Using UPET with PET-OMat-S, several runs were made to find the share of Ca replaced by Cd at which CaF2 (fluorite) has a mean nearest-neighbour distance of 2.3797 Å, allowing a difference of 0.0006 Å. It should be kept in mind that runs are possible only at 0, 25, 50, 75 and 100 %.

At 0 %, the first calculation gives 2.3890 Å. Since the first result was too high and it came from the setting at the very end of the range, the search had to move in the only direction left. This led to 50 %, which gave 2.3830 Å. The last two results suggest, using a straight line, that the target lies at about 77 %. The run at 75 %, the nearest available setting, gives 2.3794 Å. This result is close enough to the target of 2.3797 Å, and the search stops after three runs.